Runs with PBE in FLEUR MaX-R8.1 determine at which thickness of a film with (001) faces the band gap of CaSe (rock salt) comes to 2.10 eV, within 0.02 eV. The crystal structures were relaxed beforehand with PBEsol. The available settings are limited to 5.9, 8.8, 11.8 and 14.7 Å.

The run at 8.8 Å comes first and gives 2.20 eV. Too high, and the direction is not yet known. A probe at 5.9 Å gives 2.41 eV. The direction was wrong. A run on the other side, at 11.8 Å, gives 2.14 eV. The last step went the right way but not far enough, so 14.7 Å is next. It gives 2.09 eV. With the target of 2.10 eV met within tolerance, no further run is needed. The search took four runs.